Which of these 13 sheets that contain bromine reaches an ionisation energy of 6.2 eV, within 0.1 eV? We find out by running PBEsol in VASP on one candidate after another.

Here is the band gap for each candidate, taken from earlier calculations.

\begin{tabular}{lr}
\hline
candidate & band gap (eV) \\
\hline
ZnSiBr6 & 2.42 \\
MgCdBr4 & 3.43 \\
CdNi2Br6 & 0.81 \\
NbSeSBr2 & 1.45 \\
ZrHfBr2N2 & 1.76 \\
HgGeBr6 & 1.47 \\
Pb2BrN & 0.96 \\
MgZnBr4 & 3.53 \\
CdGeBr6 & 1.58 \\
HgPbBr4 & 1.97 \\
MgHgBr4 & 2.08 \\
CuTe2Br & 0.94 \\
CdHgBr4 & 2.24 \\
\hline
\end{tabular}

Among sheets that contain bromine, a larger band gap mostly goes with a higher ionisation energy, according to earlier results. That helps us pick the next candidate. The first candidate, MgHgBr4, comes out at 6.9 eV. The value is too high. Going to a smaller band gap, the next candidate is NbSeSBr2 at 1.45 eV, giving 5.2 eV. Going by a straight line through the last two points, a band gap of about 1.82 eV should hit the target. The nearest candidate left is ZrHfBr2N2 (1.76 eV), giving 6.2 eV. Close enough to 6.2 eV. This crystal is the one we were after.